This section looks for a formation energy of -0.4023 eV/atom, to within 0.0400 eV/atom, among 13 crystals of space group P3m1 that contain nitrogen. The formation energy of each candidate is computed separately with PBEsol in the unnamed code.

The table below lists the volume per atom of each candidate from earlier calculations.

<table>
<tr><th>candidate</th><th>volume per atom (Å³)</th></tr>
<tr><td>Al3Ga2InN6</td><td>11.557</td></tr>
<tr><td>AlGa2In3N6</td><td>13.233</td></tr>
<tr><td>Y3ScAl4In4N12</td><td>11.492</td></tr>
<tr><td>AlIn3P3N</td><td>21.487</td></tr>
<tr><td>YInAsN</td><td>22.307</td></tr>
<tr><td>ZrNbCN</td><td>11.404</td></tr>
<tr><td>ZrHfCr2C2N2</td><td>10.611</td></tr>
<tr><td>ZrWN</td><td>13.707</td></tr>
<tr><td>MgGePN</td><td>16.725</td></tr>
<tr><td>AlGa3In2N6</td><td>12.550</td></tr>
<tr><td>AlIn3As3N</td><td>23.368</td></tr>
<tr><td>HfTa3Nb2N6</td><td>10.631</td></tr>
<tr><td>TaWCN</td><td>10.507</td></tr>
</table>

Since earlier results for crystals of space group P3m1 that contain nitrogen mostly pair a larger volume per atom with a higher formation energy, the candidates are chosen accordingly.

A first calculation for TaWCN gives -0.7063 eV/atom. This is too low, so a crystal with a larger volume per atom is next: ZrWN, with a volume per atom of 13.707 Å³. It gives -0.7614 eV/atom. Against the rule of thumb, the value for ZrWN departs from the target. The volume per atom is therefore only a partial guide, and the search continues. Being below the target, this calls for a larger volume per atom. MgGePN, at 16.725 Å³, gives -0.4208 eV/atom. This crystal satisfies the tolerance and is the one looked for, and the search concludes after three runs.